The aim is to identify which of 10 crystals that contain gallium has a volume per atom of 13.6 Å³, within 0.4 Å³. The volume per atom is calculated for one candidate at a time with PET-OMAD-S in UPET 0.3.1. The mean atomic mass of each candidate is already known and is listed below.

| candidate | structure | mean atomic mass (u) |
|---|---|---|
| GaBSb2 | R3m | 81.0 |
| Ga2In3Sb4As | R3m | 104.6 |
| AlGaInAs3 | P1 | 72.7 |
| Al7GaAs4P4 | Pmm2 | 42.6 |
| YSc2Ga2N5 | I-4m2 | 38.8 |
| Ga3BSbP3 | Pmm2 | 54.3 |
| AlGa3P3N | R3m | 42.9 |
| AlGa2SbAs2 | Pmn2_1 | 73.0 |
| GaInB6P4N4 | Cm | 26.8 |
| Ga6AsP5 | P3m1 | 54.0 |

Earlier results for crystals that contain gallium show that those with a higher mean atomic mass mostly have a larger volume per atom. This is used to guide the choice of candidates. Ga3BSbP3 was calculated first and yielded 19.4 Å³. To bring the value down, the search moved to a lower mean atomic mass: GaInB6P4N4, with 26.8 u, gave 11.6 Å³. A linear estimate from the last two points places the target near a mean atomic mass of 33.9 u. The closest remaining candidate is YSc2Ga2N5, at 38.8 u, which yielded 13.6 Å³. The result lies within the tolerance, and the crystal is taken as the one that was looked for.